We want to find the pressure at which RbLuAsI (R3m) has a refractive index of 2.52, within 0.01. The runs are done with PBEsol, using the unnamed code. The calculations are limited to a fixed set of settings, namely 0, 1, 2 and 4 GPa, and no values in between are available.

A first run at 2 GPa yields 2.58.

That is too high, and from one run we cannot tell which way to go. So we try 1 GPa as well, which gives 2.55.

The straight line through the two most recent results crosses the target close to 0.0 GPa. So we run at 0 GPa, the nearest setting, and get 2.52.

With this the target of 2.52 is reached within the tolerance, and the search ends after three runs.